For Mo2TeSe2S (Pm), I searched for the strain along [010] under uniaxial stress that gives a mean nearest-neighbour distance of 2.5120 Å, within 0.0008 Å. The runs used PET-OMat-S+D3(BJ) in UPET 0.3.1. I can only run it at -3, -2, -1 and 0 %.

The first run, at 0 %, gives 2.5166 Å.

The current value is too high. The relevant fact here is that stretching a crystal usually moves its atoms apart. Following it, the next setting is -2 %. That run gives 2.5105 Å.

The results at -2 % and 0 % bracket the target. The next run was at -1 %, in between, and gives 2.5145 Å.

I ran out of settings to try. The target of 2.5120 Å is bracketed by -2 % and -1 %, which sit next to each other. Neither result is close enough. The best available is -2 %, at 2.5105 Å. Drawing a straight line between the two results, the target would fall at about -1.6 %.